## Which pressure gives SiPbS4 (I-4) the wanted minimum direct gap

The target is a minimum direct gap of 0.68 eV for SiPbS4 (I-4), within 0.03 eV, and the setting to find is the pressure. The runs used PBEsol in GPAW 26.7.0. We can only run the calculations at 0, 1.5, 3 and 6 GPa.

The first setting is 0 GPa. The result is 1.00 eV. With the first run at the limit of the range giving a value that was too high, every remaining setting lies on one side of it. Next in line was 3 GPa, which gave 0.68 eV. That is close enough to 0.68 eV, so no further runs are needed.